# Tuning SrNi2As2 (I4/mmm) to a set in-plane stress through the biaxial strain in the (001) plane

Search for SrNi2As2 (I4/mmm): at what biaxial strain in the (001) plane is the in-plane stress equal to -1.29 GPa, within 0.20 GPa? Each run is a PBE calculation in Quantum ESPRESSO 7.5. Runs are available only at -2.4, -1.2, +1.2 and +2.4 %.

Starting at -2.4 % gives -2.16 GPa. So far the value is too low. The search moves to -1.2 % because more stretching needs more tensile stress. Result: -1.25 GPa. This meets the target of -1.29 GPa. No further runs. For exactly -1.29 GPa, interpolation between runs gives about -1.25 %.